## Tuning the maximum atomic spin moment of CrMoC2 (R-3m) through the biaxial strain in the (0001) plane

Using LDA in CP2K 2026.2, we search for the biaxial strain in the (0001) plane that gives CrMoC2 (R-3m) a maximum atomic spin moment of 1.907 μB, within 0.005 μB. The crystal structures had been relaxed with PBE before these calculations. The choice is limited to -2, -1, 0, +1 and +2 %, because runs were possible only at these settings.

A first run at 0 % results in 1.921 μB. The value is too high. Since a single run does not show the direction, a second run follows at -2 %, giving 1.871 μB.

From a straight line through the last two runs, the target should be reached near -0.6 %. The run at -1 %, the nearest available setting, gives 1.898 μB. Settings -1 % and 0 % are neighbours, and their results bracket 1.907 μB. Since neither result falls within the tolerance, no setting was found. The closest result, 1.898 μB, belongs to -1 %. A linear estimate places the target at about -0.6 %.